### Matching a desired density across crystals that contain aluminium

To find a crystal among 9 crystals that contain aluminium with a density of 8.7 g/cm³ (within 0.1 g/cm³), candidates were calculated one after another at the MACE-MPA-0 level using MACE. The table below gives the known mean atomic mass for all candidates.

```
candidate          mean atomic mass (u)
TiTaAlC (R3m)                      67.0
Al6As4PN (Pm)                      42.2
AlFe3Co (Cm)                       50.7
YAl3Ni (Pnma)                      45.7
Al2MoB2 (Imm2)                     34.3
Al3In3Co2Au2 (Pm)                  93.7
TiAlCu6 (Pmm2)                     57.0
AlGa2N3 (P-3m1)                    34.7
Al2Ga2InSb5 (R3m)                  91.7
```

The choice among the candidates is guided by earlier results for crystals that contain aluminium, in which a higher mean atomic mass mostly came with a higher density. For the first candidate, AlFe3Co, the calculation gives 7.0 g/cm³. Being too low, this led us to a candidate with a higher mean atomic mass, namely TiTaAlC (67.0 u), for which the calculation gives 7.7 g/cm³. On a linear estimate from the two most recent results, the target corresponds to a mean atomic mass near 90.3 u. The closest remaining candidate is Al2Ga2InSb5, at 91.7 u. Its result is 4.9 g/cm³. This result for Al2Ga2InSb5 goes against the rule of thumb, moving away from the target, and so the mean atomic mass cannot be all that matters. With the result below the target, we turned to Al3In3Co2Au2, whose mean atomic mass of 93.7 u is higher, and found 8.7 g/cm³. This matches the target of 8.7 g/cm³ within the tolerance, so this crystal is the one in question.